### Biaxial strain in the (0001) plane as a control on the in-plane stress of Co2Ni2RuSi10 (R-3m)

Using SevenNet-0 in SevenNet, we look for the biaxial strain in the (0001) plane that brings the in-plane stress of Co2Ni2RuSi10 (R-3m) to 1.9 GPa, allowing a tolerance of 0.2 GPa. No settings other than -2, -1, +1 and +2 % were considered in the runs.

At +1 %, the initial run returns 0.9 GPa.

The current value is too low, and the physics offers a clear guide here: more stretching needs more tensile stress. Following this, the search turns to +2 %, where the value is 2.0 GPa.

With the result now inside the tolerance, the search ends. It required two runs in all.

Between the calculated points, exactly 1.9 GPa corresponds to roughly +1.91 %.